**Screening crystals that contain caesium for a given volume per atom**

Target: a volume per atom of 30.16 Å³, within 0.90 Å³. Candidates: 14 crystals that contain caesium. Method: PBE in VASP 6.6.1, one candidate per run. The mean atomic mass of every candidate is already known and is listed below.

```
candidate              mean atomic mass (u)
Cs2GaAgBr6 (Fm-3m)                     92.3
CsRbK2Br2N2O16 (C222)                  30.8
CsSrAl7Ge (P4mm)                       48.2
CsNaNbSe2 (P3m1)                       81.3
Cs3NbAl2B3 (P-62m)                     64.2
Cs2Ni2I3Cl3 (Cm)                       87.0
Cs2Ge2I3Cl3 (P-4m2)                    89.8
CsScCl3 (P6_3/mmc)                     56.8
CsAuI3 (I4/mmm)                       142.1
CsLiI2 (P-3m1)                         98.4
Cs2HgPbF6 (P4/mmm)                     78.8
Cs6K3MnSb4 (P6_3/mmc)                 104.1
Cs2TeSe2 (Cmc2_1)                     110.3
CsSb2Se6 (Fd-3m)                       94.5
```

The search is guided by earlier results for crystals that contain caesium, in which a higher mean atomic mass mostly came with a larger volume per atom. The search starts with CsSrAl7Ge, which gives 23.64 Å³. The result falls short of the target. Next comes Cs3NbAl2B3, whose mean atomic mass is higher at 64.2 u. Result: 25.71 Å³. The last two results define a straight line that reaches the target at a mean atomic mass of about 98.6 u. The next candidate, CsLiI2 (98.4 u), gives 41.18 Å³. Fitting a straight line to the last two points places the target near a mean atomic mass of 74.0 u. Cs2HgPbF6, with 78.8 u, is nearest among those left and yields 22.02 Å³. A straight line through the two latest results gives a mean atomic mass of about 87.1 u. Cs2Ni2I3Cl3 comes nearest with 87.0 u, and its result is 35.02 Å³. By a linear estimate, the target corresponds to a mean atomic mass of about 83.9 u. Among the remaining crystals, CsNaNbSe2 at 81.3 u is closest. It gives 29.98 Å³. With this result inside the tolerance, the crystal is identified and the search is complete after six runs.